**Adjusting the strain along [100] under uniaxial stress to set the band gap of ScTaO4 (Cmc2_1)**

Using r2SCAN in VASP, we look for the strain along [100] under uniaxial stress at which the band gap of ScTaO4 (Cmc2_1) equals 4.01 eV to within 0.01 eV. For this question the available settings are -1.2, 0, +1.2 and +2.4 %. Intermediate values cannot be run.

Our starting point is 0 %, which gives 4.09 eV. Too high so far. We need a second point to see the trend, and a run at −1.2 % gives 4.01 eV. Since this is within the tolerance, we stop here.